Search among 11 crystals that contain zirconium for a mean nearest-neighbour distance of 2.815 Å, within 0.030 Å. Each mean nearest-neighbour distance is calculated separately, with PET-OMat-S in UPET. The mean atomic mass is known for all of them. It is listed below.

```
candidate,mean atomic mass (u)
Zr2HfTiO8 (I-42m),44.73
CaZrCo2O6 (P4/mmm),34.52
ZrZnCu2S4 (I-42m),51.49
Zr4Sb5P3 (Pm),88.88
Zr2TaGe6 (C222),88.80
ZrTi2N2O (I4mm),38.50
ZrHf2MoC4 (C2/m),74.02
ZrVSiC (R3m),45.57
ZrV2MoSi4 (Pmm2),50.17
Zr3HfN4 (C2/m),63.52
Ba2Mg3Zr2Co2 (P2/m),71.99
```

Among crystals that contain zirconium, earlier results link the two properties. When the mean atomic mass is higher, the mean nearest-neighbour distance is mostly larger. The choice follows this.

Start with ZrV2MoSi4. Result: 2.564 Å. The last result is too low. So a crystal with a higher mean atomic mass is next: Zr3HfN4, with 63.52 u. It gives 2.259 Å. Zr3HfN4 breaks the rule of thumb. Its result lies further from the target. Other factors besides the mean atomic mass matter. The search continues. Since the result is too low, the next candidate has a higher mean atomic mass. This is Zr4Sb5P3, with 88.88 u. Its result: 2.809 Å. This is the crystal that was sought.